Among 11 crystals of space group Pnma, one is sought whose effective hole mass equals 0.872 mₑ to within 0.040 mₑ. Candidates are calculated one by one with PBE in VASP. Earlier calculations give the band gap for every candidate. The values are as follows.

```
candidate  band gap (eV)
Sc2PbTe4             0.6
CaZrO3               4.0
LiMgP                0.6
LaSeBr               1.6
Mg2SnS4              2.1
Al2SiO5              5.0
Al2O3                4.3
ZrPbS3               1.3
LaTeBr               0.7
Sc2O3                2.0
LaTeCl               0.9
```

In earlier results for crystals of space group Pnma, the band gap and the effective hole mass mostly rise together: a larger band gap comes with a larger effective hole mass. The search uses this. LaTeBr is calculated first and gives an effective hole mass of 0.505 mₑ. Since the value is too low, the search moves to a larger band gap. LaSeBr, with 1.6 eV, gives 0.594 mₑ. A straight line through the two most recent points reaches the target at a band gap of roughly 4.4 eV. The nearest candidate left is Al2O3, at 4.3 eV, and its result is 1.239 mₑ. The value lies above the target. Next comes CaZrO3, which has a smaller band gap, namely 4.0 eV, and gives 0.887 mₑ. This is the crystal sought. The search ends after four runs.